# Target effective hole mass for AlGaIn2Se6 (single layer): a search over biaxial strain in its plane

Question: what biaxial strain in its plane gives AlGaIn2Se6 (single layer) an effective hole mass of 0.600 mₑ, within 0.007 mₑ? The runs below use PBEsol as implemented in VASP. Available settings: 0, +1.5, +3 and +6 %. Calculations at other settings are not possible.

Starting at 0 %, I get 0.458 mₑ. My first run used the setting at one end of the range, and its result came out too low. That leaves only settings on one side, so I ran +3 % next, which gives 0.525 mₑ.

Fitting a straight line to the last two runs, I expect the target near +6.4 %. The run at +6 %, the nearest option, gives 0.604 mₑ. This meets the target within the tolerance, which ends the search after three runs.

For reference, I give the full list of runs in the order in which they were carried out.

```
strain (%)  hole mass (mₑ)
0                    0.458
3                    0.525
6                    0.604
```